Finding the pressure that gives TaAlGe2O6 (Fm-3m) a target volume per atom

I look for the pressure at which the volume per atom of TaAlGe2O6 (Fm-3m) comes to 10.88 Å³, within 0.02 Å³, using LDA in VASP. The available settings are 0, 2, 4 and 8 GPa, and I have no runs between them.

My first run is at 8 GPa and yields 10.60 Å³. The value so far is too low. Since pressure lowers the volume per atom, I moved to 4 GPa, which gave 10.78 Å³. A linear estimate gives about 1.8 GPa. The nearest setting to that is 2 GPa, where the result is 10.88 Å³. This is within the tolerance, so I stopped after three runs.